# MgZnO2 (P3m1): solving for the pressure at a wanted volume per atom

For MgZnO2 (P3m1), I searched for the pressure that gives a volume per atom of 11.60 Å³ within 0.02 Å³, using PBEsol in VASP. Only 0, 1.5, 3 and 6 GPa can be run, and nothing in between.

At 0 GPa the result is 11.86 Å³.

The value so far is too high. Since pressure lowers the volume per atom, the next setting to try is 3 GPa, which gives 11.60 Å³.

This meets the target within the tolerance. Total: two runs.